# The thickness of a film with (110) faces at which TaWMo (I4mm) reaches a target density of states near the Fermi level

The aim of this experiment is to find the thickness of a film with (110) faces at which TaWMo (I4mm) has a density of states near the Fermi level of 0.736 states/eV per atom, with a tolerance of 0.020 states/eV per atom. The runs use PBE in SIESTA. Structural relaxation was not part of these runs. It had been done before, with PBEsol. We can perform runs at 4.5, 6.7, 9 and 11.2 Å, but at no other settings.

Starting at 6.7 Å, the result is 0.974 states/eV per atom. The value lies above the target, and a single point does not tell the direction, so we try 4.5 Å next and obtain 1.269 states/eV per atom. After a step in the wrong direction, the search reverses, and the next run at 9 Å returns 0.745 states/eV per atom. With this the target of 0.736 states/eV per atom is met within the tolerance, and the search is complete.